One at a time, 10 crystals of space group R3m that contain antimony are calculated with PBE in CP2K 2026.2 until one has a maximum zone-centre phonon frequency without LO shift of 297.3 cm⁻¹, within 10.0 cm⁻¹.

Known values of bulk modulus from earlier calculations:

| candidate | bulk modulus (GPa) |
|---|---|
| Bi5Sb3 | 30.2 |
| GaInSbAs | 46.2 |
| InBSbP | 68.4 |
| AlBSbAs | 75.0 |
| Al2SbAs | 55.7 |
| AlIn3Sb2P2 | 47.6 |
| InBSbAs | 61.0 |
| InAlSb2 | 41.6 |
| AgSbS2 | 54.5 |
| Al4Sb3As | 52.4 |

Among crystals of space group R3m that contain antimony, a higher bulk modulus mostly goes with a higher maximum zone-centre phonon frequency without LO shift, according to earlier results. The search uses this.

1. For InBSbAs, the first candidate, the maximum zone-centre phonon frequency without LO shift is 579.4 cm⁻¹.
2. The value is too high, so InAlSb2 is tried next for its lower bulk modulus of 41.6 GPa. It gives 299.0 cm⁻¹.

Being close enough to 297.3 cm⁻¹, this crystal ends the search.